### Screening crystals of space group P4mm that contain germanium for a target maximum zone-centre phonon frequency without LO shift

Out of 10 crystals of space group P4mm that contain germanium, I want one whose maximum zone-centre phonon frequency without LO shift comes to 347.39 cm⁻¹ within 7.00 cm⁻¹. The calculations use PBEsol in VASP 6.6.1, and I do them for one candidate at a time. The table below lists the bulk modulus of each candidate from earlier calculations.

| candidate | bulk modulus (GPa) |
|---|---|
| CdCoNiGe | 152.54 |
| YPd3Ge | 128.30 |
| NiPtSiGe | 176.46 |
| KNaAl2Ge2 | 28.46 |
| IrRuSiGe | 241.93 |
| Ta2Si3Ge | 184.94 |
| W2Si3Ge | 221.27 |
| Mo2Si3Ge | 208.28 |
| Pt2SiGe | 182.31 |
| BaPd2GeP | 88.04 |

My choice follows a trend from earlier results for crystals of space group P4mm that contain germanium: a higher bulk modulus mostly means a higher maximum zone-centre phonon frequency without LO shift. I began with Pt2SiGe. Its maximum zone-centre phonon frequency without LO shift comes out as 334.79 cm⁻¹. Below the target, so next comes Ta2Si3Ge, whose bulk modulus is higher at 184.94 GPa. It gives 345.79 cm⁻¹. That matches the target of 347.39 cm⁻¹, and the search ends after two runs.